### Selecting from crystals of four elements by band gap

Which of 15 crystals of four elements has a band gap of 4.35 eV, within 0.20 eV? The band gap is calculated for one candidate at a time with HSEsol in VASP. Structural relaxation preceded the calculations and was done with PBEsol. The following table lists the known mean atomic mass of every candidate.

| candidate | structure | mean atomic mass (u) |
|---|---|---|
| ZnPbAsP | P3m1 | 95 |
| Al2InSbAs2 | P3m1 | 73 |
| MgCdSeS | P3m1 | 62 |
| Al4Ga4As5P3 | Pm | 53 |
| Mg6SiGeSn | Imm2 | 41 |
| KLaZr2O6 | Fm-3m | 46 |
| Rb4TiPtF12 | P-3m1 | 45 |
| Ba2AgClO2 | R-3m | 75 |
| ZrHfPt2Ge2 | P-4m2 | 134 |
| Na2CaV4O12 | P4/nbm | 25 |
| AlGaAg2O4 | P2/m | 47 |
| Ga2SiGeO7 | Cm | 32 |
| YSc2InN4 | I-4m2 | 44 |
| CaZrAl2O6 | P4/mmm | 28 |
| ZnPbSeS | P3m1 | 96 |

In earlier results for crystals of four elements, those with a higher mean atomic mass were mostly the ones with a smaller band gap. This is used to pick the next candidate.

The search begins with ZrHfPt2Ge2, which gives 1.60 eV. For Ba2AgClO2, chosen for its lower mean atomic mass of 75 u after a result that was too low, the calculation gives 3.95 eV. According to a straight line through the last two results, the target corresponds to a mean atomic mass near 65 u. MgCdSeS, whose mean atomic mass of 62 u is closest among those left, yields 2.33 eV. Contrary to the rule of thumb, the result for MgCdSeS is further from the target. The mean atomic mass alone does not settle the matter, and the search proceeds. With the value below the target, Na2CaV4O12 is tried next for its lower mean atomic mass of 25 u. The result is 4.29 eV. That is close enough to 4.35 eV, so the search stops after four runs.